The question addressed is which thickness of a film with (11-20) faces brings the surface energy of ZnCdO2 (R3m) to 0.633 J/m², within 0.003 J/m². Answers are obtained from PET-OMat-S calculations carried out in UPET. Calculations are available only at the following settings: 5, 6.7, 8.4 and 10.1 Å.

The first run, at 6.7 Å, gives 0.639 J/m². As the result exceeds the target and its dependence on the setting is not yet known, a second point is taken at 5 Å, which gives 0.698 J/m². Since the last change led away from the target, 10.1 Å, on the other side, is tried next and gives 0.612 J/m². The target is bracketed by the runs at 6.7 Å and 10.1 Å. A run at 8.4 Å, between these settings, returns 0.632 J/m². The target of 0.633 J/m² is thereby met within the tolerance, and the search stops here.